Search among crystals that contain copper for a target maximum zone-centre phonon frequency without LO shift

Goal: find among 14 crystals that contain copper a crystal whose maximum zone-centre phonon frequency without LO shift is 230.3 cm⁻¹, within 10.0 cm⁻¹. Each candidate was calculated separately with MACE-MPA-0 in MACE.

We used the known mean atomic mass of the candidates, listed here.

```
candidate	structure	mean atomic mass (u)
TiZnCu2S4	Pmn2_1	46.1
CoNi3Cu2Sn2	Pm	74.9
Ta3Co2Cu	P4/mmm	120.7
Co9Cu	Amm2	59.4
NbAlCoCu	P4mm	60.6
Cu3Ag3Sn2	R3m	94.0
GaCuSn2O6	R3	46.7
Mg5CuO6	C2/m	23.4
Al4Cu	Ccce	34.3
NiCu2	fluorite	61.9
Cu5SnO6	P3m1	44.4
Ti4Cu3Ir	P4/mmm	71.8
TiCoCu2	Pmmm	58.5
CuAuSn	I4/mmm	126.4
```

We used a trend from earlier results for crystals that contain copper: those with a higher mean atomic mass mostly have a lower maximum zone-centre phonon frequency without LO shift. For NbAlCoCu, the first candidate, the result was 298.2 cm⁻¹. Too high. The next candidate, CoNi3Cu2Sn2, had a higher mean atomic mass of 74.9 u and came out at 221.4 cm⁻¹. This was the crystal we were looking for, so the search ended after two runs.